### Locating a given Young's modulus among crystals of space group P-6m2 that contain arsenic

The aim was to find which of 9 crystals of space group P-6m2 that contain arsenic had a Young's modulus of 101.5 GPa, within 1.0 GPa. The Young's modulus was calculated with LDA in GPAW 26.7.0 for one candidate at a time.

For each candidate, the mean nearest-neighbour distance obtained in earlier calculations is listed in the table that follows.

| candidate | mean nearest-neighbour distance (Å) |
|---|---|
| BaLiAs | 2.84 |
| BaAgAs | 2.87 |
| SrLiAs | 2.75 |
| Y4AsPS3 | 2.68 |
| CaLiAs | 2.66 |
| BaPdAs | 2.78 |
| BaNaAs | 3.01 |
| Y4As2S3 | 2.69 |
| BAs | 1.93 |

Earlier work on crystals of space group P-6m2 that contain arsenic had shown a general tendency for a larger mean nearest-neighbour distance to accompany a lower Young's modulus, and the search followed this tendency.

BaLiAs was calculated first, and its Young's modulus was found to be 64.5 GPa.

Being too low, the result led to the choice of CaLiAs, a crystal with a smaller mean nearest-neighbour distance of 2.66 Å, which yielded 77.9 GPa.

As the value fell short of the target, the next candidate was BAs, whose mean nearest-neighbour distance was smaller at 1.93 Å. The result was 101.6 GPa.

The crystal that met the target was BAs, with 101.6 GPa, found after three runs.